Calculations in GPAW 26.7.0 with HSE06@PBE give the band gap of one candidate at a time. The search covers 15 crystals of space group Imma that contain oxygen. The target is 5.6 eV, within 0.2 eV. Before these calculations, the crystal structures had been relaxed with another method, PBEsol.

We already have the mean atomic mass for all candidates:

```json
[
  {"candidate": "BaZrPb2O7", "mean atomic mass (u)": 69},
  {"candidate": "SiO2", "mean atomic mass (u)": 20},
  {"candidate": "Ta2ZnCdO7", "mean atomic mass (u)": 59},
  {"candidate": "MgGaInO4", "mean atomic mass (u)": 39},
  {"candidate": "BaZrSn2O7", "mean atomic mass (u)": 53},
  {"candidate": "HfSnO4", "mean atomic mass (u)": 60},
  {"candidate": "MgIn2O4", "mean atomic mass (u)": 45},
  {"candidate": "MgAl2O4", "mean atomic mass (u)": 20},
  {"candidate": "ZnGeSnO4", "mean atomic mass (u)": 46},
  {"candidate": "LuAlO3", "mean atomic mass (u)": 50},
  {"candidate": "MgGa2O4", "mean atomic mass (u)": 33},
  {"candidate": "RbNbWO6", "mean atomic mass (u)": 51},
  {"candidate": "ZnAlInO4", "mean atomic mass (u)": 39},
  {"candidate": "MgAlGaO4", "mean atomic mass (u)": 26},
  {"candidate": "Cd2SiO4", "mean atomic mass (u)": 45}
]
```

Earlier results for crystals of space group Imma that contain oxygen show a trend. Those with a higher mean atomic mass mostly have a smaller band gap. This guides the choice. First up: MgGa2O4, with a band gap of 4.4 eV. The value is below the target. Next is MgAlGaO4, with a lower mean atomic mass of 26 u. It gives 5.7 eV. It meets the tolerance. This crystal is the answer, found after two runs.